Matching a required longitudinal speed of sound within a set of crystals that contain oxygen

Here the search runs over 12 crystals that contain oxygen. The aim is a longitudinal speed of sound of 5.6 km/s, within 0.1 km/s, and each candidate is calculated separately with PBEsol in VASP.

For each candidate, the volume per atom is already known from previous calculations, and the table below gathers them.

| candidate | structure | volume per atom (Å³) |
|---|---|---|
| ScTaGe2O8 | I-4m2 | 11.182 |
| Sr2InSbO6 | P4/mmm | 13.712 |
| CaWO4 | I4_1/a | 12.845 |
| AlInCu2O4 | P2/m | 11.749 |
| BaSn2PbO6 | Pmm2 | 13.957 |
| SrNi2O6 | P-31m | 12.091 |
| Rb2TaNbO6 | P4/mmm | 13.059 |
| K2SrC2O6 | R-3m | 14.830 |
| SrCaC2O6 | R-3 | 13.174 |
| Li2TaBiO6 | R3 | 11.046 |
| RbKCu2O4 | Amm2 | 18.399 |
| Ba2LaTaO6 | Fm-3m | 16.239 |

For crystals that contain oxygen, previous results indicate that the volume per atom and the longitudinal speed of sound tend to move in opposite directions, those with a larger volume per atom mostly having a lower longitudinal speed of sound. We use this to pick candidates.

1. First we calculate SrNi2O6, which gives 5.9 km/s.
2. This is too high, so the next candidate should have a larger volume per atom: Rb2TaNbO6, with a volume per atom of 13.059 Å³. It gives 7.3 km/s.
3. With Rb2TaNbO6 the value moved the wrong way. The volume per atom guides the search, but it does not decide everything, and we carry on. Since the value is too high, the next candidate is Ba2LaTaO6, with a larger volume per atom of 16.239 Å³. Its result is 5.3 km/s.
4. Since the value is too low, the next candidate is K2SrC2O6, with a smaller volume per atom of 14.830 Å³. Its result is 5.0 km/s.
5. Against expectation, K2SrC2O6 ends up further from the target. The volume per atom is a guide, not a law, and the search continues. To bring the value up, we move to a smaller volume per atom and take Sr2InSbO6, at 13.712 Å³. The calculation gives 6.1 km/s.
6. The two latest results, taken on a straight line, point to a volume per atom of roughly 14.220 Å³. We choose BaSn2PbO6, whose volume per atom of 13.957 Å³ is the nearest remaining, and obtain 5.6 km/s.

The search ends with BaSn2PbO6, whose value of 5.6 km/s is close enough to 5.6 km/s. It took six runs.